The aim is a lattice parameter c of 20.387 Å (tolerance 0.100 Å) for La2CoNi (R3m), to be reached by varying the pressure. Calculations use PBE in VASP. No setting other than 0, 2, 4 and 6 GPa can be sampled.

We start at 0 GPa and obtain 22.109 Å.

4 GPa is chosen next because the value is too high and pressure usually shortens the lattice parameters. This run gives 20.418 Å. The search is complete after two runs, since this value matches the target within the tolerance.